We have 12 crystals that contain potassium. We want one with a Debye temperature of 146.1 K, give or take 7.0 K. Each candidate is calculated separately with PBEsol in VASP 6.6.1.

Here is the volume per atom of each candidate. We know these from earlier calculations.

| candidate | structure | volume per atom (Å³) |
|---|---|---|
| K2CuP | Cmcm | 25.42 |
| K3Mo2ClO7 | P6_3/mmc | 18.16 |
| KNaTaNbO6 | Pmmm | 12.49 |
| K2BrF | P4/mmm | 28.87 |
| K4BrCl3 | Im-3m | 27.32 |
| RbKCl2 | P4/mmm | 32.94 |
| K3NaH4 | Pm-3m | 20.19 |
| KNaSe | half-Heusler | 31.73 |
| Cs2RbKS6 | Cm | 30.27 |
| K4BeSb2 | R-3m | 39.49 |
| RbKWCl6 | F-43m | 25.85 |
| KMnCuS2 | I-4m2 | 19.75 |

Here is a rule of thumb for crystals that contain potassium. When the volume per atom is larger, the Debye temperature is mostly lower. Earlier results support this, and we use it to choose.

First up is K3Mo2ClO7, which gives 233.7 K.

The value is above the target. Next comes a crystal with a larger volume per atom: K2CuP, at 25.42 Å³. Its result is 233.6 K.

The result is too high, so the next volume per atom should be larger. Cs2RbKS6 has 30.27 Å³. It gives 173.0 K.

The last two results define a straight line. That line reaches the target near a volume per atom of 32.42 Å³. So we take RbKCl2, at 32.94 Å³, and get 198.7 K.

That is a step back. RbKCl2 moved away from the target, against the trend. So the volume per atom alone does not decide it. Since the result is too high, K4BeSb2 is chosen next for its larger volume per atom of 39.49 Å³. The result is 146.3 K.

This meets 146.1 K within the tolerance. So the search has found its crystal.